## The pressure at which KF (rock salt) reaches a set mean nearest-neighbour distance

The task is to find the pressure at which the mean nearest-neighbour distance of KF (rock salt) reaches 2.57 Å, within 0.01 Å. Calculations with PET-MAD-S 1.6 in UPET 0.3.1 answer this. Calculations are available only at 0, 2.5, 5, 7.5 and 10 GPa.

At 2.5 GPa, the first run gives 2.61 Å. A result that is too high calls for a change of setting. The change is chosen because pressure usually brings the atoms closer together. 7.5 GPa is taken next. It yields 2.53 Å. The last two runs define a straight line. It meets the target at about 5.0 GPa. The next run is at 5 GPa, the nearest available setting, and gives 2.57 Å. This value is close enough to the target. The search is complete.